Search over share of As replaced by P for the target volume per atom of CoNiAs2 (Pmma)

At which share of As replaced by P does the volume per atom of CoNiAs2 (Pmma) reach 14.09 Å³, within 0.09 Å³? We answer this with PET-OMat-S calculations in UPET. Only the settings 0, 25, 50, 75 and 100 % are available for runs.

Starting at 75 %, the calculation gives 12.69 Å³. This is too low, and one run does not show which way to move, so the second run goes to 25 %. It gives 13.60 Å³.

We keep the direction and extend the step to 0 %. The result is 14.06 Å³. The result matches the target of 14.09 Å³ within the tolerance, and the search stops after three runs.